We looked for the biaxial strain in the (0001) plane that brings the density of ZrHf3Nb2N6 (P3m1) to 10.99 g/cm³ (tolerance 0.02 g/cm³), calculating with PBE in VASP. The settings open to us are limited to -3, -2, -1 and 0 %.

The run at -1 % comes out at 10.95 g/cm³. The current value is too low. As stretching a crystal usually lowers its density, -2 % is the sensible next step, and it gives 11.06 g/cm³. The target of 10.99 g/cm³ is bracketed by -2 % and -1 %, which sit next to each other among the settings. Neither result is within the tolerance. -1 % is the nearer, at 10.95 g/cm³, and a straight line between the two reaches the target at about -1.4 %.